### Which of the indium-doped crystals that contain sulfur has the required substitution energy

Which of 9 indium-doped crystals that contain sulfur has a substitution energy of 2.918 eV, within 0.100 eV? To answer this, we calculate the substitution energy of one candidate after another with PBE+D3(BJ) in VASP.

Earlier work has established the change in volume per atom of all candidates. The values are as follows.

```
candidate	crystal structure	defect	change in volume (%)
TaW3Se4S4	P3m1	In-doped, cell of 36 atoms	2.38
PtSnS4	P3m1	In-doped, cell of 36 atoms	-1.79
NbSnS4	P-3m1	In-doped, cell of 24 atoms	-0.97
ZrSnSeS3	P3m1	In-doped, cell of 24 atoms	-1.62
ZrWS4	P-6m2	In-doped, cell of 24 atoms	-0.30
TaNbSe3S	P3m1	In-doped, cell of 24 atoms	2.71
MgAl2Se2S2	R-3m	In-doped, −2.4% biaxial strain in the (0001) plane, cell of 28 atoms	0.76
VWTe2S2	P-6m2	In-doped, cell of 24 atoms	3.83
Mo4TeSe3S4	P3m1	In-doped, cell of 36 atoms	1.70
```

Earlier results for indium-doped crystals that contain sulfur show that those with a larger change in volume per atom mostly have a higher substitution energy as well. This guides the choice of the next candidate. Starting with In-doped TaW3Se4S4, we obtain 4.090 eV. Too high a value calls for a smaller change in volume per atom. The next candidate is In-doped MgAl2Se2S2, at 0.76 %, and it yields 2.929 eV. The result matches the target of 2.918 eV within the tolerance, so this is the crystal we were looking for.